## Finding the pressure that sets the lattice parameter a of ScSb (rock salt)

Which pressure brings the lattice parameter a of ScSb (rock salt) to 5.7333 Å within 0.0050 Å? Runs with PBEsol in VASP 6.6.1 answer this. The available settings are 0, 1.5, 3 and 4.5 GPa. No other settings can be run.

We start at 0 GPa. The result is 5.8091 Å.

Because pressure usually shortens the lattice parameters, a result that is too high calls for a move toward 1.5 GPa. That run gives 5.7704 Å.

From the last two runs, a straight line hits the target at roughly 2.9 GPa. At 3 GPa, the closest setting, the result is 5.7347 Å.

This is within the tolerance, so the search ends.